**The biaxial strain in its plane at which GaSbTeSe2 (single layer) reaches a chosen film height**

We look for the biaxial strain in its plane that brings the film height of GaSbTeSe2 (single layer) to 6.472 Å, allowing a deviation of 0.020 Å. Each run uses PBE in VASP 6.6.1. We are restricted to runs at 0, +1.5, +3 and +4.5 %.

The search begins with a run at 0 %, which gives 6.785 Å. Next comes +3 %, which gives 6.587 Å. It is chosen because the first run, made at the extreme setting, gave a value that was too high, so only settings on the opposite side are left to try. From a straight line through the two latest points, the target should be near +4.7 %. At +4.5 %, the nearest possible setting, we get 6.480 Å. Since this value lies within the tolerance, no further run is needed.